### Search over biaxial strain in the (0001) plane for a chosen mean nearest-neighbour distance of GaInP2 (R3m)

The task is to find the biaxial strain in the (0001) plane at which the mean nearest-neighbour distance of GaInP2 (R3m) reaches 2.389 Å, within 0.002 Å. Each run is a PBEsol calculation in VASP. Only the settings -1.5, 0, +1.5 and +3 % are supported for runs.

The initial run is made at 0 % and gives 2.402 Å. It is known that stretching a crystal usually moves its atoms apart. As the value so far is too high, −1.5 % is the appropriate next setting. It yields 2.390 Å. With this result inside the tolerance, the workflow finishes after two runs.